### Strain along [0001] under uniaxial stress as a handle on the band gap of AlN (P6_3/mmc)

In this exercise, the strain along [0001] under uniaxial stress is varied until the band gap of AlN (P6_3/mmc) lies within 0.020 eV of 3.091 eV. The band gap is calculated with PBE in VASP. Runs can only be set up at the following settings: -2.4, -1.2, 0, +1.2 and +2.4 %.

The search begins at 0 %, which gives 3.269 eV. At this point the result is too high, but one run cannot show the direction. A second run at +2.4 % yields 3.096 eV. This meets the target: at +2.4 % the value is 3.096 eV, close enough to 3.091 eV, after two runs in total.